**Screening crystals of space group Pmmn by transverse speed of sound**

The task is to find, among 11 crystals of space group Pmmn, a crystal whose transverse speed of sound is 3.014 km/s to within 0.060 km/s. I run PBEsol calculations in the unnamed plane-wave code for one candidate after another. I start from the volume per atom of each candidate, known from earlier calculations:

```
candidate  volume per atom (Å³)
VPdPt                      14.0
Nb2O5                      13.9
CuAg                       14.2
VNi4Mo                     11.4
Ta2O5                      13.8
RuC2                        9.2
V2O5                       12.7
LiAgCl2                    18.6
RbV2O5                     15.4
ScZrN2                     11.4
Ag2SiO3                    12.6
```

For crystals of space group Pmmn, earlier results suggest that the transverse speed of sound is mostly lower where the volume per atom is larger. I let this guide the search. First I calculate RuC2, which gives 3.406 km/s. Too high, so the next candidate should have a larger volume per atom. I pick VNi4Mo, with 11.4 Å³, which gives 3.377 km/s. To bring the value down, I go to a crystal with a larger volume per atom: V2O5 (12.7 Å³). It gives 3.001 km/s. This candidate is the one I wanted, found after three runs.